A target minimum direct gap among crystals that contain sodium

We screen 8 crystals that contain sodium for a minimum direct gap of 3.4 eV, with a tolerance of 0.1 eV. Each calculation uses HSEsol in VASP and treats a single candidate. All structures had been relaxed with LDA before these calculations.

The following table gives the known mean atomic mass for all candidates.

```
candidate	structure	mean atomic mass (u)
RbNaPb2Br6	P4/mmm	100
RbNaPb2Cl6	P4/mmm	74
RbNaPb2I6	P4/mmm	128
NaYF4	R-3m	31
NaLiO	P6_3/mmc	15
RbNaPb2F6	P4/mmm	64
Na2H2SeO	Pm	24
NaLaTi2O6	Pmm2	35
```

In earlier results for crystals that contain sodium, a higher mean atomic mass usually accompanies a smaller minimum direct gap. Candidates are chosen with this in mind. The first candidate is RbNaPb2Br6. Its minimum direct gap comes out as 1.7 eV. This falls short of the target. The next candidate has a lower mean atomic mass. We choose RbNaPb2F6, with 64 u, which yields 4.7 eV. A linear estimate from the last two results suggests a mean atomic mass near 80 u. The closest remaining candidate is RbNaPb2Cl6, with 74 u. Its result is 2.2 eV. A total of three runs did not yield the wanted crystal. The search rule, together with these results, points to a mean atomic mass between 64 u and 74 u. None of the untried candidates has a mean atomic mass within these bounds. The result closest to the target was that of RbNaPb2Cl6, at 2.2 eV.